### Selecting among crystals of space group I-43m a crystal with a prescribed mean nearest-neighbour distance

Among 12 crystals of space group I-43m, one is sought whose mean nearest-neighbour distance equals 2.6453 Å within 0.0300 Å. The candidates are calculated one after the other with r2SCAN in VASP.

The mean atomic mass is known for every candidate and is given in the following table.

| candidate | mean atomic mass (u) |
|---|---|
| Na3PSe4 | 52.0 |
| VCu3Se4 | 69.7 |
| Li3BiO4 | 36.7 |
| Cu3SbS4 | 55.1 |
| Na3SbS4 | 39.9 |
| Na3SbSe4 | 63.3 |
| TaTl3Se4 | 138.7 |
| Na3VSe4 | 54.5 |
| K3SbS4 | 45.9 |
| VTl3Se4 | 122.5 |
| Li3NbO4 | 22.2 |
| Na3AsSe4 | 57.5 |

Earlier results for crystals of space group I-43m show that those with a higher mean atomic mass mostly have a larger mean nearest-neighbour distance. This guides the choice of candidates.

Starting with Na3PSe4, the calculated mean nearest-neighbour distance is 2.5068 Å.

To raise the result, the search moves to a higher mean atomic mass: VCu3Se4, with 69.7 u, gives 2.4579 Å.

For VCu3Se4, the result moved in the wrong direction, which shows that the mean atomic mass is not the sole guide. The search is continued. As the value falls short of the target, the next candidate should have a higher mean atomic mass. This is VTl3Se4, at 122.5 u, which gives 2.6244 Å.

The search is thus complete: this crystal meets the requirement within the tolerance.